For HfS2 (CdI2 type), the aim is a volume per atom of 22.36 Å³ within 0.02 Å³, reached by varying the strain along [1-100] under uniaxial stress. The runs use rev-vdW-DF2 in VASP 6.6.1. Runs can be carried out at 0, +1, +2 and +3 %, and at no other setting.

The search begins at +2 %, where the result is 22.23 Å³.

The value obtained so far is too low. Since stretching a crystal usually gives it more volume, the next run uses +3 %, which gives 22.37 Å³.

The target of 22.36 Å³ is thereby met within the tolerance, and the search ends after two runs.